# Selection of a crystal from crystals that contain germanium for a set longitudinal speed of sound

The aim was to find which of 13 crystals that contain germanium had a longitudinal speed of sound of 7.1 km/s, within 0.1 km/s. The longitudinal speed of sound was calculated with MACE-MPA-0 in MACE for one candidate at a time.

The candidates are listed below together with their mean atomic mass, which was known in advance.

```
candidate      structure  mean atomic mass (u)
Ni2SiGe           P2_1/m                  54.5
ZrGeO4              R-3m                  38.0
SrGe2PbO6           R-3m                  53.6
GeSn3Pb4              Cm                 157.2
NbGe2Sn            P-4m2                  89.2
Hf2GeSnO8           Cmmm                  56.4
HfNbGe2O8          I-4m2                  45.4
BaSrCu2Ge6          Amm2                  78.8
ZrGeO4              C2/m                  38.0
Ti2V2Si3Ge            Pm                  44.3
NiPd3Pt2SiGe2         Pm                 104.6
Si14GeC               Pm                  29.9
LaMoGe3         P6_3/mmc                  90.5
```

Earlier work on crystals that contain germanium had shown a general tendency for a higher mean atomic mass to accompany a lower longitudinal speed of sound, and the search followed this tendency. For SrGe2PbO6, the first candidate, the calculated longitudinal speed of sound was 6.2 km/s. Being too low, the result led to the choice of Si14GeC, a crystal with a lower mean atomic mass of 29.9 u, which yielded 7.3 km/s. To lower the result, a candidate with a higher mean atomic mass was selected, namely ZrGeO4 (R-3m) (38.0 u). It gave 7.1 km/s. The value agreed with the target of 7.1 km/s, so this crystal was taken as the one sought.